For SiSe2 (Ibam), we look for the share of Se replaced by S that brings the density to 3.910 g/cm³, within 0.080 g/cm³. Each setting is calculated with LDA, using CP2K. The calculations are limited to 0, 25, 50, 75 and 100 %, and no other settings are possible.

Run 1 is at 50 %. It gives 3.128 g/cm³.
The result lies below the target. To find the direction, a second point is calculated at 0 %. It gives 3.910 g/cm³.
The result falls within the tolerance. No further runs are needed.